## The biaxial strain in the (001) plane at which HfGeO4 (Cmmm) reaches a target maximum zone-centre phonon frequency without LO shift

We look for the biaxial strain in the (001) plane at which the maximum zone-centre phonon frequency without LO shift of HfGeO4 (Cmmm) reaches 801.4 cm⁻¹ within 6.0 cm⁻¹, and answer this with LDA calculations in GPAW. Only the settings -3, -1.5, 0, +1.5 and +3 % are open to calculation.

At 0 %, the first run yields 828.3 cm⁻¹. This lies above the target, and a single run does not show which way to go, so we make a second run at −3 %, which gives 892.3 cm⁻¹.

Drawing a straight line through the last two results, we expect the target at about +1.3 %. The nearest setting, +1.5 %, yields 798.7 cm⁻¹. This lies within the tolerance of the target, so the search ends.